# Matching a wanted mean nearest-neighbour distance within a set of crystals of space group Cm that contain germanium

Here we search 16 crystals of space group Cm that contain germanium for a mean nearest-neighbour distance of 2.439 Å, allowing 0.040 Å. The calculations use PBEsol in VASP 6.6.1 and treat one candidate at a time.

The following table shows the mean atomic mass for all candidates, taken as known.

```
candidate    mean atomic mass (u)
SnGeSiC                        58
Ge3SnTe4                      106
Pd8Si7Ge                       70
Si2Ge5C3                       46
Si5Ge3                         45
Co3RuSi2Ge2                    60
MgZnSi2GeO8                    27
SiGe4C                         55
HfGeN2O                        59
Ge2B12C                        19
Ge2Bi2Se5                     106
Mg3In2GeO8                     36
Si10GeSn                       39
Si2GeC3                        27
SiGe8Sn                        73
Si6GeC5                        25
```

Earlier results for crystals of space group Cm that contain germanium show that those with a higher mean atomic mass mostly have a larger mean nearest-neighbour distance. We use this to guide the choice of candidates.

The calculation for Si2Ge5C3 comes first and gives 2.034 Å. The result is below the target. We therefore choose a candidate with a higher mean atomic mass, namely SiGe8Sn at 73 u, and obtain 2.449 Å. Since this falls within the tolerance, this crystal is the answer, found after two runs.